**Transverse speed of sound screening across crystals of space group Imma**

The task is to find which of 15 crystals of space group Imma has a transverse speed of sound of 3.40 km/s, within 0.09 km/s. Single-candidate runs with SevenNet-l3i5 in SevenNet are used. Table: volume per atom of the candidates, from earlier calculations.

\begin{tabular}{lr}
\hline
candidate & volume per atom (Å³) \\
\hline
MgAlGaO4 & 10.270 \\
ZnAlInO4 & 11.520 \\
NiPd & 13.406 \\
CoRh & 12.495 \\
ScAlO3 & 9.775 \\
TiMoN & 12.146 \\
CoIrMo & 13.764 \\
CaZrO3 & 13.546 \\
TiCoIr & 14.073 \\
Sn3PbSeS3 & 26.166 \\
Y2ZrHfO7 & 13.404 \\
MgGaInO4 & 12.038 \\
BaYO3 & 17.379 \\
BaSrCl2F2 & 22.484 \\
LaYHf2O7 & 13.807 \\
\hline
\end{tabular}

In earlier results for crystals of space group Imma, volume per atom and transverse speed of sound mostly move in opposite directions, with a larger volume per atom corresponding to a lower transverse speed of sound. Candidates are chosen accordingly. First, BaYO3 is calculated, giving 2.56 km/s. Since the result falls short of the target, the search turns to CoRh, whose volume per atom is smaller, at 12.495 Å³. Its result is 2.83 km/s. Below target, so the next choice is ScAlO3, with a smaller volume per atom of 9.775 Å³. It yields 4.43 km/s. From the last two results, a linear estimate places the target at a volume per atom of about 11.526 Å³. The candidate nearest to this is ZnAlInO4, with a volume per atom of 11.520 Å³. It gives 3.59 km/s. By a linear estimate, the target corresponds to a volume per atom of roughly 11.915 Å³. Of those left, MgGaInO4, at 12.038 Å³, is the closest and yields 3.38 km/s. This meets the target within the tolerance, and the search among the crystals ends here.